## Finding a crystal with a set band gap among crystals of space group P-1

The goal is a band gap of 1.00 eV, to within 0.06 eV, among 8 crystals of space group P-1. Candidates are calculated one after another with WC in GPAW. Geometries come from an earlier relaxation with r2SCAN.

The table gives the known mean atomic mass of every candidate.

| candidate | mean atomic mass (u) |
|---|---|
| Sc3Al2InN6 | 32 |
| AlAuPt2F12 | 53 |
| ZrHfSi4 | 64 |
| AlCuPt2F12 | 44 |
| SiGe2SnO8 | 35 |
| CuWO4 | 52 |
| MnCuO2 | 38 |
| AlAgPt2F12 | 47 |

Guide for the choice: in earlier results for crystals of space group P-1, the band gap was mostly smaller where the mean atomic mass was higher.

The calculation for AlAgPt2F12, the first candidate, yields 1.45 eV. The result is above the target. We move to a higher mean atomic mass and take AlAuPt2F12 (53 u), which gives 1.00 eV. That is the crystal sought. Search complete after two runs.